Using VASP with PBE, we look for the shear strain between [110] and [001] at which the band gap of BaSrHf2O6 (P4/mmm) comes to 3.52 eV, to within 0.01 eV. Sampling is restricted to 0, +1.5, +3 and +4.5 %, with nothing in between.

Starting at 0 % yields 3.66 eV. Starting from an extreme setting gave a value that was too high. That leaves settings on one side only, and +1.5 % comes next, with a result of 3.59 eV. Following a straight line through the last two runs leads to about +3.0 %. At +3 %, nearest to that, the result is 3.52 eV. This falls within the tolerance, so the search for 3.52 eV ends with three runs.